At which share of Ga replaced by In does the lattice parameter c of ScGaN2 (P4/mmm) come to 4.57 Å, within 0.01 Å? I answered this with PBE calculations in Quantum ESPRESSO. The settings are limited to 0, 33.3, 66.7 and 100 %, so any run has to use one of them.

The first run, at 33.3 %, gave 4.51 Å.

The value is too low, and one run alone does not show the direction. A second run at 66.7 % gave 4.58 Å.

The value of 4.58 Å at 66.7 % is close enough to 4.57 Å. In total I needed two runs.